Density of MgSe (rock salt) as a function of pressure

For MgSe (rock salt), the pressure is varied until the density is within 0.02 g/cm³ of 4.20 g/cm³. The runs use PBE in the unnamed code. Only the following settings can be computed: -2, -1, 0, 0.3, 0.7, 1.5, 3, 5, 7.5 and 10 GPa.

The initial run is at 0 GPa. It gives 4.10 g/cm³. The last result is too low. Given that pressure raises the density, the search moves to 1.5 GPa. This setting yields 4.20 g/cm³. With this result the target of 4.20 g/cm³ is met within the tolerance, after two runs in total.